Which of 14 films that contain vanadium has a surface energy of 2.456 J/m², within 0.090 J/m²? We calculate the surface energy one candidate at a time with PBEsol in Quantum ESPRESSO 7.5.

Known values of the mean nearest-neighbour distance, from earlier calculations, are as follows:

| candidate | crystal structure | film | mean nearest-neighbour distance (Å) |
|---|---|---|---|
| V2FeRu(110) | P4/mmm | 8.3 Å | 2.4133 |
| TiVSi4(110) | F222 | 4.0 Å | 2.4815 |
| Ta2V(110) | I4/mmm | 4.5 Å | 2.5137 |
| VSi2(0001) | P6_422 | 10.5 Å | 2.4641 |
| V2CdO6(010) | C2/m | 5.3 Å | 1.7478 |
| NbV2Si6(001) | C222 | 12.8 Å | 2.4823 |
| TiVS2(010) | Pmc2_1 | 17.4 Å | 2.3258 |
| MgSc2V2Cd(100) | Cmmm | 5.7 Å | 2.6668 |
| VInC2(10-10) | P6_3mc | 5.9 Å | 1.9684 |
| VO2(001) | rutile | 4.2 Å | 1.7995 |
| NaVO3(001) | C2/c | 8.3 Å | 1.8195 |
| NaLiV2O6(001) | C2/c | 10.7 Å | 1.7808 |
| Ti5VN6(100) | C2/m | 6.3 Å | 2.0266 |
| V2C(010) | Pbcn | 8.5 Å | 1.9577 |

For films that contain vanadium, earlier results link a larger mean nearest-neighbour distance to a higher surface energy in most cases. Candidates are picked with this in mind. We begin with VO2(001), which gives 1.652 J/m². The result falls short of the target. We move to a larger mean nearest-neighbour distance and take Ti5VN6(100) (2.0266 Å), which yields 1.349 J/m². The result for Ti5VN6(100) moved away from the target, against the rule of thumb, so the mean nearest-neighbour distance is not all that counts. The search continues. Since the value is below the target, we turn to VSi2(0001), with a larger mean nearest-neighbour distance of 2.4641 Å. It returns 2.428 J/m². With this, the crystal that was looked for is found.